Which of these 12 films that contain aluminium has an electron affinity of 3.424 eV, within 0.040 eV? We calculate the electron affinity with HSE06 in VASP, one candidate at a time. Keep in mind that the structures were not relaxed with the same method: the relaxation was done with PBEsol.

From earlier calculations we already know the band gap of every candidate. These values are collected in the following table.

```
candidate	crystal structure	film	band gap (eV)
GaAlAs2(11-20)	P3m1	6.0 Å	1.5
Al2PN(11-20)	P3m1	8.6 Å	2.0
Al2S3(10-10)	R-3c	5.2 Å	4.0
AlInP2(11-20)	P3m1	4.0 Å	2.8
Al4C3(11-20)	R-3m	6.7 Å	2.2
Al4AsP3(11-20)	R3m	3.9 Å	2.9
AlGaInSb3(11-20)	P3m1	4.4 Å	1.8
AlInAsP(11-20)	P3m1	6.1 Å	1.7
Al5InP6(010)	Cm	5.9 Å	1.2
AlGaSbP(11-20)	P3m1	6.1 Å	1.0
Al2TeC(11-20)	R3m	9.1 Å	1.1
Al2SbP(11-20)	R3m	10.3 Å	1.0
```

We can use what is known about films that contain aluminium. In earlier results, those with a larger band gap mostly had a smaller electron affinity, and we choose the next candidate accordingly. Our first calculation is for AlGaInSb3(11-20), with a result of 3.545 eV. To bring the result down, we pick a crystal with a larger band gap, namely Al2PN(11-20) at 2.0 eV. The calculation gives 3.545 eV. Too high. We therefore choose AlInP2(11-20), with a larger band gap of 2.8 eV, and obtain 3.415 eV. This result agrees with 3.424 eV within the tolerance, and the search ends with this crystal after three runs.